Finding the share of N replaced by P that gives AlBN2 (Pmc2_1) a set volume per atom

Using GPAW with PBEsol, we change the share of N replaced by P for AlBN2 (Pmc2_1) until its volume per atom lies within 0.400 Å³ of 13.361 Å³. You can run the calculation at 0, 25, 50, 75 and 100 %, but at no other setting.

A first calculation at 100 % yields 15.701 Å³. Since the first run, at an extreme setting, came out too high, the search can only move in one direction. 50 % is next and yields 11.545 Å³. The linear estimate from the last two runs is about 72 %, so the next run is at 75 %, the closest available setting: 13.510 Å³. The result is close enough to 13.361 Å³, and the search ends here.